We look for the biaxial strain in the (0001) plane that gives GaAgO2 (P6_3/mmc) a minimum direct gap of 2.703 eV, within 0.005 eV, using G0W0@PBE calculations in VASP 6.6.1. The crystal structures were relaxed beforehand with PBE, a different method from the one used for these values. Runs can only be set up at the following settings: -3.6, -2.4, -1.2 and 0 %.

We start at 0 % and obtain 2.805 eV.

Since the starting setting was an extreme one and its result came out too high, the search can only move in one direction. Trying -2.4 % gives 2.761 eV.

That moved in the right direction, though not far enough. Going further, to -3.6 %, gives 2.700 eV.

The target of 2.703 eV is now met within the tolerance, and the search is complete.